## Target uniaxial stress for CdH2O2 (Cm) and the strain along [100] under uniaxial stress that yields it

Question: at which strain along [100] under uniaxial stress does the uniaxial stress of CdH2O2 (Cm) reach 0.783 GPa, within 0.080 GPa? Calculations with PBEsol in Quantum ESPRESSO answer it. Runs are available only at -2, -1, +1 and +2 %.

Run 1 at -2 % gives -0.768 GPa. The value so far is too low. Since more stretching needs more tensile stress, the next setting is -1 %. It gives -0.395 GPa.

The last two runs, joined by a straight line, point to about +2.2 %. The closest available setting is +2 %, which gives 0.837 GPa. This is within the tolerance. The search ends.